For Cs2PbO3 (Cmc2_1), the goal is a minimum direct gap of 1.635 eV, with a tolerance of 0.010 eV. The setting to vary is the pressure, and each run is a PBEsol calculation in VASP. The available runs cover 0, 1, 2 and 4 GPa and nothing in between.

Starting from 0 GPa, the calculation gives 1.577 eV. With the first run at an extreme setting already falling short, the search can move in one direction only. It continues with 1 GPa and obtains 1.637 eV. This lies close enough to the target to end the search. To hit 1.635 eV exactly, interpolation between the runs suggests a setting of about 0.97 GPa.